### Locating the shear strain between [11-20] and [1-100] at which ZnS (P6_3mc) reaches the wanted minimum direct gap

This search fixes the shear strain between [11-20] and [1-100] for which ZnS (P6_3mc) reaches a minimum direct gap of 2.011 eV, give or take 0.006 eV. Calculations: PBEsol, the unnamed code. We can run the calculations only at 0, +1.5, +3 and +4.5 %.

We begin with 0 %, which yields 2.121 eV. Since the first run already uses an extreme setting and its value is too high, the search can only move one way. +3 % is next and gives 2.049 eV.

From the last two runs a straight line gives roughly +4.6 %. We take +4.5 % as the nearest setting. Result: 2.009 eV. That lies close enough to 2.011 eV, and the search ends after three runs.